**Screening crystals that contain barium for a target bulk modulus**

This search looks for a crystal with a bulk modulus of 40.3 GPa, within 5.0 GPa, among 11 crystals that contain barium. The bulk modulus is calculated with PBE in Quantum ESPRESSO, one candidate at a time. Each candidate has a formation energy from earlier calculations. These values are collected in the following table.

| candidate | structure | formation energy (eV/atom) |
|---|---|---|
| Ba2AlSbO6 | P4/mmm | −2.332 |
| BaTiSO2 | Pm | −2.538 |
| BaMoO3 | cubic perovskite | −2.380 |
| Ba2ZrPbO6 | Fm-3m | −2.487 |
| Ba2Si | antifluorite | −0.293 |
| BaF2 | fluorite | −3.880 |
| BaPbO2 | P4/mmm | −1.742 |
| BaSrHf2O6 | Fm-3m | −3.346 |
| BaTiSnPbO6 | Imm2 | −2.185 |
| BaSeS | Cc | −1.411 |
| BaCd2SeC | P3m1 | −0.066 |

Earlier results for crystals that contain barium show that those with a higher formation energy mostly have a lower bulk modulus. This guides the choice of candidates.

The first candidate is BaSrHf2O6. Its bulk modulus comes out as 159.0 GPa. This result is too high. The next candidate therefore has a higher formation energy. It is BaSeS, with a formation energy of −1.411 eV/atom. Its result is 32.5 GPa. The last two results define a straight line in formation energy. This line meets the target near −1.530 eV/atom. BaPbO2 is nearest to that, at −1.742 eV/atom, and gives 77.5 GPa. Search outcome: no match. The wanted crystal should have a formation energy between −1.742 eV/atom and −1.411 eV/atom, according to the results and the rule that guided the search. The remaining candidates all lie outside this range. Of the crystals computed, BaSeS came closest, with 32.5 GPa.